We search 9 crystals of space group P3m1 for a minimum optical phonon frequency of 61.2 cm⁻¹, within 4.0 cm⁻¹. The calculations use PBEsol in the unnamed code. One candidate is done at a time. From earlier calculations, the volume per atom is known for every candidate. It is listed below.

```
candidate,volume per atom (Å³)
Al2BiP,25.65
TiV3Al2C2,12.11
Zn3Cd3Se2S4,22.97
ZrHfCO,12.12
InAgSe2,27.56
Hg6Te3Se2S,31.04
In6SbAs5,29.25
Hg6TeSeS4,27.34
AlB5Sb6,19.36
```

Earlier data on crystals of space group P3m1 help here. Those with a larger volume per atom tend to have a lower minimum optical phonon frequency. So the volume per atom points to the next candidate.

First candidate: In6SbAs5, giving 24.7 cm⁻¹. The value falls short. The choice moves to a smaller volume per atom: Zn3Cd3Se2S4, at 22.97 Å³. It gives 27.5 cm⁻¹. The result is below the target. So the next pick is AlB5Sb6, with a smaller volume per atom of 19.36 Å³. It gives 37.1 cm⁻¹. Too low. Next comes a crystal with a smaller volume per atom, ZrHfCO (12.12 Å³). Result: 158.3 cm⁻¹. After four runs, no crystal was found. The wanted crystal should have a volume per atom from 12.12 Å³ to 19.36 Å³. This follows from the results and from the rule that guided the search. None of the remaining candidates falls in that window. The nearest value came from AlB5Sb6: 37.1 cm⁻¹.